# Search over share of Mg replaced by Pb for a chosen density of CaMgGe (half-Heusler)

This section looks for the share of Mg replaced by Pb that gives CaMgGe (half-Heusler) a density of 3.00 g/cm³, within 0.10 g/cm³. All runs use r2SCAN in the unnamed plane-wave code. Calculations are available only at 0, 25, 50, 75 and 100 %.

Run 1 is at 50 % and gives 4.53 g/cm³.

This value is too high. One run does not show which way to go. A second run is therefore made at 0 %. It gives 2.95 g/cm³.

The target of 3.00 g/cm³ is reached within the tolerance. The search ends after two runs.

An exact value of 3.00 g/cm³ corresponds to about 1.6 %, by interpolation between the runs.